### Search for the pressure that gives CuAgO (Cmme) a target density

At which pressure does CuAgO (Cmme) have a density of 8.0 g/cm³? A deviation of up to 0.1 g/cm³ is accepted. The search uses PBEsol calculations run in Quantum ESPRESSO 7.5. No runs can be made at settings other than 0, 2.5, 5 and 10 GPa.

The search starts at 2.5 GPa. The result is 7.6 g/cm³.

The current value is too low. It is known that pressure raises the density. The next setting is chosen on that basis. The run uses 5 GPa. It gives 8.0 g/cm³. The tolerance is met. The search concludes with two runs in total.